Among 13 crystals of two elements, the question is which has an elastic constant C12 of 33 GPa, within 5 GPa. To answer it, candidates are calculated in turn with LDA in CP2K. The following table collects the mean nearest-neighbour distance of the candidates from earlier calculations.

```
candidate,structure,mean nearest-neighbour distance (Å)
GaTe,rock salt,2.89
SiS2,P3_221,2.13
CoBi,NiAs type,2.63
Si5Ge3,P-43m,2.35
InSe,P6_3/mmc,2.63
NiGe2,fluorite,2.43
SbTe,P-3m1,3.01
CuO,rock salt,2.07
Al2Co,CdI2 type,2.40
ZnO,zinc blende,1.95
ZrTe,WC type,2.88
SnO2,Pa-3,2.07
ScBi,rock salt,2.94
```

Within crystals of two elements, the elastic constant C12 has mostly been lower where the mean nearest-neighbour distance is larger, according to earlier results. This rule, limited to crystals of two elements, steers the choice of candidates.

First calculated is Si5Ge3, and the result is 57 GPa. That is too high, so the next candidate has a larger mean nearest-neighbour distance: Al2Co, with 2.40 Å. It gives 103 GPa. With Al2Co the value moved away from the target. The mean nearest-neighbour distance is a useful guide but not a complete one, so we continue. Since the result lies above the target, we turn to a crystal with a larger mean nearest-neighbour distance. This is ZrTe, at 2.88 Å, and it gives 68 GPa. Because this is too high, we try SbTe, which has a larger mean nearest-neighbour distance (3.01 Å), and obtain 24 GPa. A straight line through the last two results puts the target at a mean nearest-neighbour distance of about 2.98 Å. Of the candidates left, ScBi comes nearest (2.94 Å), and it gives 23 GPa. This is a step in the wrong direction. For ScBi the mean nearest-neighbour distance did not predict the result well, which shows that other factors matter too. The search goes on. Since the result lies below the target, we turn to a crystal with a smaller mean nearest-neighbour distance. This is GaTe, at 2.89 Å, and it gives 32 GPa. This crystal is the one that was looked for, so the search ends here.